**Finding the pressure that gives Sb (Pm-3m) a chosen volume per atom**

This section looks for the pressure at which Sb (Pm-3m) has a volume per atom of 28.67 Å³. A deviation of 0.07 Å³ is allowed. The calculations use PBE in ABINIT. Runs are possible only at the following settings: 0, 1, 2 and 3 GPa.

The first calculation is at 0 GPa. The result is 30.14 Å³.

So far the result is too high. Since pressure lowers the volume per atom, the next setting should be 2 GPa. The run with 2 GPa gives 29.11 Å³.

I drew a straight line through the last two results. It meets the target at about 2.9 GPa. The nearest setting is 3 GPa, which gives 28.65 Å³.

The target of 28.67 Å³ is met within the tolerance. The search took three runs.